Which of the crystals that contain platinum has the wanted density of states near the Fermi level

Which of 13 crystals that contain platinum has a density of states near the Fermi level of 0.408 states/eV per atom, within 0.020 states/eV per atom? The density of states near the Fermi level is calculated with PBEsol in GPAW 26.7.0, one candidate at a time.

For each candidate, the volume per atom is known from earlier calculations. The table shows these values.

| candidate | structure | volume per atom (Å³) |
|---|---|---|
| Pt2Si | P6_3/mmc | 14.62 |
| Pd2Pt2Si3Ge | Pm | 15.08 |
| NiPtGe2 | Pmn2_1 | 14.77 |
| Pd2Pt3RuSi3 | Amm2 | 14.27 |
| PdPtGe | I-4m2 | 16.30 |
| Pd3PtSi2Ge2 | Pm | 15.31 |
| CoPtGe | half-Heusler | 14.64 |
| Fe2NiPt | Cmmm | 12.30 |
| Ti3PtSi4 | Pm | 14.53 |
| Pt6SiGe2 | P-62m | 14.92 |
| Ga5PtW2 | P4/mmm | 15.26 |
| CoNi2Pt3Si3 | P3m1 | 13.96 |
| NiPd2PtGe2 | P-6m2 | 14.14 |

For crystals that contain platinum, volume per atom and density of states near the Fermi level mostly move in opposite directions in earlier results. A larger volume per atom thus points to a lower density of states near the Fermi level. This rule is limited to crystals that contain platinum. First comes Ti3PtSi4. The calculated density of states near the Fermi level is 0.636 states/eV per atom. This is too high. The next candidate should have a larger volume per atom. PdPtGe, at 16.30 Å³, gives 0.276 states/eV per atom. A straight line through the two latest results hits the target at a volume per atom of roughly 15.65 Å³. The best match left is Pd3PtSi2Ge2 with 15.31 Å³. Its value is 0.259 states/eV per atom. Pd3PtSi2Ge2 does not follow the rule of thumb. Its result lies further from the target. The volume per atom is clearly not the only factor, and the search goes on. Since the result is too low, the next choice is Pt2Si, with a smaller volume per atom of 14.62 Å³. The calculation gives 0.421 states/eV per atom. Its result meets the target of 0.408 states/eV per atom. This crystal is the answer.